## Finding the right share of Ti replaced by Zr for the volume per atom of TiO2 (I4_1/amd)

Our aim was to tune the share of Ti replaced by Zr until the volume per atom of TiO2 (I4_1/amd) came within 0.10 Å³ of 13.92 Å³. All runs were done in VASP with LDA+U. Our choice was restricted to the settings we could actually run, which were 0, 25, 50, 75 and 100 %.

We started at 25 % and got 12.07 Å³. The result is too low. With only one point the direction is unclear, so we checked 0 % as well: 11.44 Å³. The linear estimate from the last two runs is about 98 %. We used 100 %, the nearest available setting, which gives 13.97 Å³. We stopped here, since this result is within the tolerance. In total the search took three runs.